**Search over share of Zr replaced by Sc for a target Debye temperature of ZrB2 (P6/mmm)**

For ZrB2 (P6/mmm), the share of Zr replaced by Sc is varied until the Debye temperature is within 9 K of 1114 K. All runs use PBEsol in VASP. The permitted settings are 0, 33.3, 66.7 and 100 %. No other values can be requested.

A first calculation at 33.3 % gives 996 K. The result is too low. A second point at 0 % is needed to establish the direction. It gives 942 K. Wrong direction. Next run at 66.7 %, on the opposite side: 1053 K. Continuing in the same direction, the run at 100 % gives 1118 K. That lies within the tolerance, so no further runs are made.